Question: which of 12 chlorine-doped crystals has a change in volume per atom of 0.437 %, within 0.100 %? The change in volume per atom is calculated with PBE in VASP 6.6.1, one candidate at a time.

The table lists the distance to the site's neighbours of each candidate. The values come from earlier calculations.

```
candidate    crystal structure                                                               defect  mean distance to neighbours (Å)
Nb2WCN2                   P3m1                                           Cl-doped, cell of 24 atoms                           2.3433
ZnIn4CdO8                F-43m                                           Cl-doped, cell of 28 atoms                           2.6344
MgO                       R-3m  Cl-doped, −2.4% biaxial strain in the (111) plane, cell of 32 atoms                           2.3148
ZnTe               zinc blende                                           Cl-doped, cell of 32 atoms                           2.7573
Pd3PtTe4Se4               P3m1                                           Cl-doped, cell of 36 atoms                           2.7172
HfC                  rock salt                                           Cl-doped, cell of 32 atoms                           2.5121
MnCoF4                    Cmm2                                           Cl-doped, cell of 24 atoms                           2.3120
Zn2SeS                  P6_3mc                                           Cl-doped, cell of 32 atoms                           2.6163
ZnCdO2                     R3m                                           Cl-doped, cell of 28 atoms                           2.5548
CdTe               zinc blende                                           Cl-doped, cell of 32 atoms                           2.9341
Cd3TeSeS                  P3m1                                           Cl-doped, cell of 36 atoms                           2.9181
Be3Cd2TeS4                 R3m                                           Cl-doped, cell of 30 atoms                           2.6605
```

The choice rests on earlier results for chlorine-doped crystals. In these, the change in volume per atom mostly falls as the distance to the site's neighbours rises.

The first candidate is Cl-doped Zn2SeS. Its change in volume per atom comes out at 2.629 %. The result is above the target. So the next pick is Cl-doped CdTe, with a larger distance to the site's neighbours of 2.9341 Å. It gives 0.319 %. Draw a straight line through the last two results. The target falls at a distance to the site's neighbours of roughly 2.9179 Å. Next: Cl-doped Cd3TeSeS, with 2.9181 Å. It gives 2.225 %. The search ends without a match. The results so far and the search rule place the wanted distance to the site's neighbours between 2.9181 Å and 2.9341 Å. No untried candidate has a distance to the site's neighbours in that range. The closest result was that of Cl-doped CdTe, at 0.319 %.